This section looks for the share of As replaced by P that brings the density of Al2SbAs (R3m) to 3.70 g/cm³ within 0.02 g/cm³. Each run is a SevenNet-l3i5 calculation in SevenNet 0.13.0. Calculations are limited to this set: 0, 33.3, 66.7 and 100 %.

The first run, at 100 %, gives 3.40 g/cm³.

The first run, at the outermost setting, gave a value that is too low. With that, the search can only move in one direction. Next comes 33.3 %, with a result of 3.70 g/cm³. This is within the tolerance of the target, so the search stops here.